At what shear strain between [1-100] and [11-20] does the mean nearest-neighbour distance of BP (wurtzite) come to 1.9347 Å? A result within 0.0010 Å is accepted, and each run is made with LDA in SIESTA 5.4.2. Only a limited set of settings is available for the calculations, namely 0, +2.25, +4.5 and +6.75 %.

The first run, at 0 %, gives 1.9519 Å.

The value from the first run, made at a limiting setting, is too high. The search is thus confined to one side, and +2.25 % is tried next, giving 1.9429 Å.

If the last two points are joined by a straight line, the target is met at roughly +4.3 %. At +4.5 %, the nearest setting that can be used, the result is 1.9342 Å.

This value is accepted, as it lies within the tolerance of the target.